## Adjusting the biaxial strain in the (0001) plane to set the maximum zone-centre phonon frequency without LO shift of BaSb2O6 (P-31m)

Using r2SCAN in the unnamed code, we look for the biaxial strain in the (0001) plane that gives BaSb2O6 (P-31m) a maximum zone-centre phonon frequency without LO shift of 667 cm⁻¹, within 3 cm⁻¹. Only a discrete set of settings can be examined here, namely -1.2, 0, +1.2 and +2.4 %.

The search starts at +1.2 %, where the calculation gives 654 cm⁻¹. The value is too low. Since one run alone does not show which way to go, we make a second at -1.2 %, which gives 675 cm⁻¹. A straight line through the last two runs reaches the target at about -0.3 %. The nearest setting available is 0 %, which gives 661 cm⁻¹. The search ends without a setting that meets the tolerance. The neighbouring settings -1.2 % and 0 % give results on either side of 667 cm⁻¹, and of these 0 % comes closest, with 661 cm⁻¹. Interpolating linearly between them places the target at about -0.5 %.